The question addressed here is which biaxial strain in the (001) plane gives NiPt7Si5Ge3 (Pm) a mean nearest-neighbour distance of 2.418 Å, to within 0.001 Å. Runs are carried out with PBEsol in VASP. The set of permitted settings is limited to -2.4, -1.2, 0, +1.2 and +2.4 %, and any run must use one of these.

Starting at 0 % yields 2.414 Å.
It is known that stretching a crystal usually moves its atoms apart. With the present value too low, the search therefore moves to +2.4 %, which returns 2.421 Å.
The last two points, joined by a straight line, meet the target at around +1.4 %. Taking the nearest available setting, +1.2 %, the result is 2.418 Å.
This falls within tolerance, so the search is complete after three runs.